## Finding the pressure that gives WS2 (P6_3/mmc) a chosen minimum direct gap

The question: at which pressure does the minimum direct gap of WS2 (P6_3/mmc) reach 1.74 eV, within 0.01 eV? Calculations with LDA in ABINIT answer it. The crystal structures were relaxed beforehand with r2SCAN+D3(BJ). Runs are available only at 0, 2, 4 and 6 GPa.

The first run, at 2 GPa, gives 1.78 eV.

The value lies above the target. One point does not fix the direction. So we try 0 GPa next, which gives 1.74 eV.

The target was 1.74 eV. This result lies within the tolerance, so we stop after two runs.